The task was to find, among 13 films with (10-10) faces that contain tellurium, one whose ionisation energy was 5.767 eV within 0.040 eV. Candidates were calculated one at a time with PBE in GPAW.

The table below lists the band gap of each candidate from earlier calculations.

| candidate | crystal structure | film | band gap (eV) |
|---|---|---|---|
| Cd6TeSe2S3(10-10) | P31m | 6.5 Å | 1.8 |
| MgTe(10-10) | P6_3mc | 4.0 Å | 2.7 |
| PtTe2(10-10) | CdI2 type | 3.5 Å | 0.4 |
| Pb3Te2Se(10-10) | P-3m1 | 11.8 Å | 0.5 |
| Zn3TeSe2(10-10) | – | 10 Å, Te at the surface | 1.1 |
| Ge2TeSe(10-10) | – | 7 Å, Se at the surface | 0.2 |
| Zn3Cd3TeSe3S2(10-10) | P31m | 12.6 Å | 1.5 |
| BeTe(10-10) | wurtzite | 13.8 Å | 2.0 |
| Cd2TeSe(10-10) | – | 8 Å, Te at the surface | 1.0 |
| ZnTe(10-10) | wurtzite | 3.8 Å | 2.1 |
| CdTe(10-10) | wurtzite | 16.1 Å | 1.1 |
| Mg3Te2S(10-10) | – | 12 Å, S at the surface | 2.3 |
| Mg3Te2Se(10-10) | P6_3mc | 3.9 Å | 2.7 |

In earlier results for films with (10-10) faces that contain tellurium, the ionisation energy was mostly higher when the band gap was larger. The candidates were chosen with this in mind.

For the first candidate, Zn3Cd3TeSe3S2(10-10), the ionisation energy came out as 5.690 eV. To bring the value up, we picked Cd6TeSe2S3(10-10), with a larger band gap of 1.8 eV, and obtained 5.793 eV. This crystal was the one sought, which ended the search.